We want to know at what strain along [001] under uniaxial stress the volume per atom of BaSrHf2O6 (P4/mmm) comes to 14.158 Å³, give or take 0.020 Å³. To find out, we run PBEsol in VASP 6.6.1. You can pick from -2.4, -1.2, 0, +1.2 and +2.4 %, and no other settings are possible for the runs.

At -2.4 %, our first calculation gives 13.825 Å³.

A value that is too low has to be corrected, and because stretching a crystal usually gives it more volume, the correction means going to 0 %. That run gives 14.037 Å³.

From the last two runs, a linear estimate puts the target at roughly +1.4 %. We run at +1.2 %, as close as we can get, and obtain 14.145 Å³.

This value is close enough to the target, and we stop after three runs.